To find the pressure at which CO2 (rutile) has a density of 1.800 g/cm³ within 0.010 g/cm³, runs at several settings are calculated with HSE06+D3 in VASP. Calculations are available only at 0, 0.5, 1, 1.5 and 2 GPa.

Starting at 1.5 GPa, the result is 1.841 g/cm³. So far the value is too high. It is known that pressure raises the density, and this points to 0.5 GPa as the next setting. The calculation there gives 1.703 g/cm³. A straight line through the last two runs reaches the target at about 1.20 GPa. The nearest available setting is 1 GPa, which gives 1.777 g/cm³. No available setting meets the target of 1.800 g/cm³. Its value lies between the results for the neighbouring settings 1 GPa and 1.5 GPa, but both miss the tolerance. The nearest is 1 GPa, at 1.777 g/cm³, and a linear interpolation places the target at about 1.18 GPa.

Each of the runs described so far appears in the table below, in the order in which it was carried out.

```
pressure (GPa)	density (g/cm³)
1.5	1.841
0.5	1.703
1	1.777
```